# Screening crystals of space group P3m1 that contain phosphorus for a chosen longitudinal speed of sound

Among 12 crystals of space group P3m1 that contain phosphorus, we look for one whose longitudinal speed of sound equals 6.181 km/s to within 0.100 km/s. The longitudinal speed of sound is calculated with PET-OMat-S in UPET, one candidate after another. The table below gives the volume per atom of every candidate, taken from earlier calculations.

| candidate | volume per atom (Å³) |
|---|---|
| TiAlInP3 | 22.959 |
| GaBPN | 12.047 |
| Al4AsP3 | 21.511 |
| CrWP2 | 13.552 |
| AlGa2AsP2 | 21.767 |
| AlIn2P2N | 20.975 |
| AlGa3P2N2 | 16.026 |
| Al6SbP5 | 22.190 |
| Ga5BP6 | 19.283 |
| AlBPN | 11.649 |
| InBPN | 14.117 |
| Sr2PH | 29.930 |

Among crystals of space group P3m1 that contain phosphorus, a larger volume per atom has mostly gone together with a lower longitudinal speed of sound in earlier results. We use this trend to decide which candidate to try next.

The first candidate is AlGa2AsP2, and the calculation gives a longitudinal speed of sound of 5.845 km/s. As the last result is too low, we pick AlIn2P2N, whose volume per atom of 20.975 Å³ is smaller, and find 5.333 km/s. Against the rule of thumb, the result for AlIn2P2N moved away from the target, so the volume per atom alone does not settle the matter. We proceed with the next step. To raise the result, a candidate with a smaller volume per atom is selected: Ga5BP6 (19.283 Å³), giving 6.241 km/s. That falls within the tolerance, so the search ends here with this crystal after three runs.